# Finding the pressure at which AlP (zinc blende) has the volume per atom we want

Take AlP (zinc blende). We change its pressure until the volume per atom is 19.979 Å³, within 0.030 Å³. The calculations are PET-MAD-S 1.6+D3(BJ), done in UPET. Nothing between the listed points is computed. The available settings are 0, 1, 2 and 3 GPa.

First try: 0 GPa. That gives 20.238 Å³.

The value came out too high. What we know is that pressure lowers the volume per atom. So 1 GPa is the sensible next step. It gives 20.000 Å³. That is close enough to the target. The search took two runs.